Candidates: 8 crystals that contain selenium. The minimum direct gap of each is calculated in turn with MS2 in VASP until one reaches 1.2 eV within 0.1 eV. Structures: relaxed in advance with LDA, not with the method used for these values.

For guidance, the already known mean atomic mass of the candidates is tabulated below.

```json
[
  {"candidate": "Be2Cd2SeS3", "structure": "Pmm2", "mean atomic mass (u)": 52.25},
  {"candidate": "Zn2Cd2SeS3", "structure": "Pmm2", "mean atomic mass (u)": 66.34},
  {"candidate": "ZnCdSe2", "structure": "R3m", "mean atomic mass (u)": 83.93},
  {"candidate": "Mg2Cd2SeS3", "structure": "Pmm2", "mean atomic mass (u)": 56.07},
  {"candidate": "Cs2CdSe2O6", "structure": "R-3m", "mean atomic mass (u)": 57.47},
  {"candidate": "Cd2Hg2SeS3", "structure": "Pmm2", "mean atomic mass (u)": 100.14},
  {"candidate": "Pb2TeSe", "structure": "R-3m", "mean atomic mass (u)": 155.24},
  {"candidate": "In2Se3", "structure": "P6_1", "mean atomic mass (u)": 93.31}
]
```

Among crystals that contain selenium, mean atomic mass and minimum direct gap mostly move in opposite directions in earlier results: a higher mean atomic mass goes with a smaller minimum direct gap. The search uses this.

The first candidate is Pb2TeSe, with a minimum direct gap of 0.4 eV. The result is below the target, so the next candidate has a lower mean atomic mass: Cd2Hg2SeS3, at 100.14 u. It gives 0.3 eV. The rule of thumb fails for Cd2Hg2SeS3, whose result moved away from the target. The mean atomic mass is not the sole influence. Further candidates follow. To raise the value, a crystal with a lower mean atomic mass is taken: ZnCdSe2, at 83.93 u. Its result is 1.2 eV. The target of 1.2 eV is met by this crystal, and the search stops here.